### Strain along [1-100] under uniaxial stress as a control parameter for the transverse strain of Li8GeO6 (P6_3cm)

This section determines the strain along [1-100] under uniaxial stress at which the transverse strain of Li8GeO6 (P6_3cm) equals 0.195 % to within 0.020 %, using PET-OMat-S calculations in UPET. The available runs are restricted to -1, -0.5, +0.5 and +1 %, and no intermediate settings can be computed.

A first calculation at +1 % gives -0.235 %. The current value is too low. It is known that a crystal that is stretched in one direction usually shrinks across it. The search therefore moves to +0.5 %, which yields -0.117 %. From a linear estimate based on the last two runs, the target lies at about -0.82 %. The next run is therefore made at -1 %, the nearest available setting, and gives 0.239 %. Since the results at -1 % and +0.5 % bracket the target, an intermediate setting, -0.5 %, is chosen next. The value there is 0.120 %. The target, 0.195 %, lies between the results for -1 % and -0.5 %, which are neighbouring settings, but neither result is within the tolerance. The closest is -1 %, with 0.239 %. A linear interpolation between the two results reaches the target at about -0.82 %.